AlGaAsP (Pmm2): finding the biaxial strain in the (100) plane that gives a chosen minimum direct gap

The aim here is to find the biaxial strain in the (100) plane that gives AlGaAsP (Pmm2) a minimum direct gap of 1.353 eV, within 0.009 eV. I ran the calculations with WC in GPAW. I took the crystal structures as relaxed with PBEsol and did not relax them again. Runs can be done at 0, +0.75, +1.5 and +2.25 % and at no other setting.

The search began at 0 %, with a result of 1.374 eV. My first run used a setting at one end of the available range, and its value was already too high. That left only the settings on one side, so I ran +0.75 % next, which gave 1.352 eV. Since this lies within the tolerance, no further runs were needed. The search took two runs in total.